My aim was to find a crystal among 13 crystals that contain oxygen with a mean nearest-neighbour distance of 1.9903 Å, allowing a deviation of 0.0200 Å. Each candidate was calculated separately with PET-OMat-S+D3(BJ) in UPET.

The candidates and their known mean atomic mass are given in the following table.

```json
[
  {"candidate": "MgZn3O4", "structure": "Cc", "mean atomic mass (u)": 36},
  {"candidate": "LaYO3", "structure": "P-3m1", "mean atomic mass (u)": 55},
  {"candidate": "Na2Sb4O11", "structure": "R-3c", "mean atomic mass (u)": 42},
  {"candidate": "ZrSiO4", "structure": "I4_1/amd", "mean atomic mass (u)": 31},
  {"candidate": "Li7SbO6", "structure": "R3", "mean atomic mass (u)": 19},
  {"candidate": "Mg3ZnO4", "structure": "R-3m", "mean atomic mass (u)": 25},
  {"candidate": "HfTiO4", "structure": "Pmma", "mean atomic mass (u)": 48},
  {"candidate": "LiHO", "structure": "P4/nmm", "mean atomic mass (u)": 8},
  {"candidate": "HfSi2O6", "structure": "C222", "mean atomic mass (u)": 37},
  {"candidate": "Y3TaO7", "structure": "Cmcm", "mean atomic mass (u)": 51},
  {"candidate": "AlGaO3", "structure": "C2/m", "mean atomic mass (u)": 29},
  {"candidate": "SrZrO3", "structure": "cubic perovskite", "mean atomic mass (u)": 45},
  {"candidate": "Ir2Pb2O7", "structure": "Fd-3m", "mean atomic mass (u)": 83}
]
```

My choice was guided by a trend in earlier results for crystals that contain oxygen: those with a higher mean atomic mass mostly also have a larger mean nearest-neighbour distance.

I started with SrZrO3, which gave 2.2469 Å. To bring the result down, I went to AlGaO3, which has a lower mean atomic mass (29 u). Its result was 1.8118 Å. Using the last two results for a linear estimate, I expected the target at a mean atomic mass of about 36 u. Among the remaining crystals, MgZn3O4 with 36 u was the nearest, and its result was 1.9795 Å. That meets the target of 1.9903 Å within the tolerance, so this is the crystal I wanted, found after three runs.